## Identification of a crystal with a prescribed density of states near the Fermi level among crystals of space group P-6m2

Among 8 crystals of space group P-6m2, a crystal with a density of states near the Fermi level of 0.213 states/eV per atom within 0.010 states/eV per atom is sought. The candidates are calculated one after another with LDA in ABINIT. The crystal structures had previously been relaxed with PBE.

The table below lists the known mean atomic mass of each candidate.

| candidate | mean atomic mass (u) |
|---|---|
| TaNbN2 | 75 |
| ZnBC | 29 |
| NbMoN2 | 54 |
| TaMoN2 | 76 |
| WMoBr2N2 | 78 |
| HfNbN2 | 75 |
| GaBC | 31 |
| SiBC | 17 |

For crystals of space group P-6m2, it is known from earlier results that the density of states near the Fermi level is mostly higher where the mean atomic mass is higher. This relation served as a guide in the search. Calculation of ZnBC as the first candidate yields 0.262 states/eV per atom. This result is too high, so a crystal with a lower mean atomic mass is taken next: SiBC, with a mean atomic mass of 17 u. It gives 0.211 states/eV per atom. This crystal meets the target within the tolerance and is thus the one being looked for.